The question here is at which share of In replaced by Ga the volume per atom of In5Sb3P2 (Imm2) reaches 30.716 Å³, within 0.300 Å³. We answer it with PET-MAD-S 1.6 calculations in UPET 0.3.1. The calculations are restricted to the following settings: 0, 20, 60, 80 and 100 %.

At 60 %, the starting point, the result is 27.292 Å³. This is too low, and a single run does not show which way to go. A second run at 80 % gives 26.244 Å³. Moving the other way, to 20 %, gives 29.712 Å³. A straight line through the last two runs reaches the target at about 3 %. The nearest available setting is 0 %, which gives 30.892 Å³. This is within the tolerance, and the search ends with four runs in total.